The goal is a crystal with a band gap of 2.548 eV, within 0.100 eV, from a pool of 10 crystals that contain sulfur. Calculations with LDA, run in ABINIT 10.8.3, check the candidates one by one. The atomic positions and cell shapes were taken from PBE relaxations done beforehand. The mean atomic masses of all candidates are known from the start:

```
candidate	structure	mean atomic mass (u)
Ti2Si2SN4O	Cm	25.6
Cd3Se2S	I-4m2	87.9
Au2S3	Fdd2	98.0
Mg3Se2S	I-4m2	43.8
Sn2SN2	P6_3/mmc	59.5
Li4TiS3O	Cmc2_1	20.9
Li4ZrS3O	Cmc2_1	25.7
ZnS	wurtzite	48.7
Li4SnS3O	Cmc2_1	28.7
WSO6	R-3	39.0
```

Earlier results for crystals that contain sulfur show that those with a higher mean atomic mass mostly have a smaller band gap. This guides the choice of the next candidate. We begin with Au2S3. Its band gap comes out as 0.000 eV. The value falls short, which calls for a lower mean atomic mass. Next comes Li4ZrS3O, with 25.7 u, and it yields 2.502 eV. This crystal meets the target, and the search stops here.